Sought: the biaxial strain in the (110) plane that brings the mean nearest-neighbour distance of Si (diamond) to 2.3804 Å, within 0.0010 Å. Each run uses SCC-DFTB in DFTB+. Runs are restricted to 0, +1.2, +2.4 and +3.6 %, and the search is confined to these settings.

First, 0 %: the run gives 2.3640 Å. It is known that stretching a crystal usually moves its atoms apart. Because the current value is too low, the next run used +2.4 % and obtained 2.3803 Å. Since the result is within the tolerance, the search ends.